Thickness of a film with (11-20) faces needed for the target surface energy of MgSiN2 (R3m)

This report tracks a search for the thickness of a film with (11-20) faces that brings the surface energy of MgSiN2 (R3m) to 1.420 J/m² within 0.020 J/m², using PBEsol in Quantum ESPRESSO. Only the settings 4.6, 6.2, 7.7 and 9.2 Å are available for runs.

At 6.2 Å, the first run gives 1.155 J/m². The value is too low, but a single run cannot tell which way to move. At 7.7 Å we get 1.124 J/m². The change went the wrong way. Going to the other side, at 4.6 Å, gives 1.428 J/m². This is within tolerance of the target, so the search ends.